# Crystals of three elements: search by effective electron mass

We search 9 crystals of three elements for an effective electron mass of 3.06 mₑ within 0.01 mₑ, running PBE in the unnamed plane-wave code for one candidate after another. Previous calculations provide the band gap of every candidate, as listed below.

| candidate | structure | band gap (eV) |
|---|---|---|
| ZnSiO3 | Cm | 0.8 |
| YAlP2 | P3m1 | 1.3 |
| Ga2CdTe4 | I-4 | 1.1 |
| BaSnO3 | cubic perovskite | 0.5 |
| CaSnO3 | R-3 | 2.9 |
| ZnPb2Cl6 | I4/mmm | 2.1 |
| HgSO4 | Pmn2_1 | 1.4 |
| NaReO4 | I4_1/a | 3.8 |
| LuHS | P4/nmm | 0.4 |

Previous results for crystals of three elements show band gap and effective electron mass rising together in most cases, with a larger band gap usually paired with a larger effective electron mass. This guides the selection.

First, CaSnO3 is calculated, giving an effective electron mass of 0.38 mₑ.

Since the value is too low, we choose NaReO4, whose band gap is larger at 3.8 eV. The result is 3.06 mₑ.

This crystal matches the target of 3.06 mₑ, and the search ends after two runs.